The task is to find, among 9 crystals of space group C2/m, one with a mean nearest-neighbour distance of 2.716 Å ± 0.020 Å. The candidates are calculated one after another with PET-OMat-S in UPET 0.3.1.

The mean atomic mass of each candidate is already known and listed below.

| candidate | mean atomic mass (u) |
|---|---|
| Ta3AlCo8 | 86.77 |
| Sc3GaIn2N6 | 43.19 |
| Ga2AsP | 61.34 |
| CoNi2IrSi8 | 49.43 |
| Ti2VWO8 | 38.21 |
| Li3TiAl2O6 | 18.22 |
| Sc4Al3InN8 | 30.48 |
| Zr2Ti2CoPt | 88.70 |
| V3S4 | 40.15 |

Earlier results for crystals of space group C2/m show that those with a higher mean atomic mass mostly have a larger mean nearest-neighbour distance. This guides the choice of candidates.

We start with Sc4Al3InN8, which gives 2.129 Å. This is too low, so a crystal with a higher mean atomic mass is taken next: Zr2Ti2CoPt, with 88.70 u. It gives 2.704 Å. Since this value is within the tolerance of the target, the crystal is the one sought, found after two runs.